### Biaxial strain in the (0001) plane required for a given birefringence of CdCN2 (R-3m)

Question: at which biaxial strain in the (0001) plane does the birefringence of CdCN2 (R-3m) reach 0.730, within 0.001? Calculations with LDA in VASP are used to answer it. Structural relaxation was done in advance, with r2SCAN. For this search, runs are limited to -1, -0.5, 0, +0.5 and +1 %.

Run 1 is made at +0.5 %. Result: 0.726.

Since the value is too low and its dependence on the setting is not yet known, a second run is made at -0.5 %. It gives 0.734.

A straight line through the two latest results gives about 0.00 %. The nearest setting that can be used is 0 %. It gives 0.730.

The value is within the tolerance. The search ends.